# HfTi3O8 (P2): choosing the biaxial strain in the (001) plane to obtain a given density

We seek the biaxial strain in the (001) plane at which HfTi3O8 (P2) attains a density of 5.68 g/cm³, within 0.01 g/cm³, using r2SCAN calculations in VASP 6.6.1. Calculations are, however, available only at 0, +1, +2 and +3 %, so the answer must be drawn from these settings alone.

The calculation at 0 % returns 5.81 g/cm³.

Because stretching a crystal usually lowers its density, a value that is too high indicates which side of the range to explore. The next run, at +2 %, yields 5.68 g/cm³. The result lies within the tolerance, so no further runs are needed.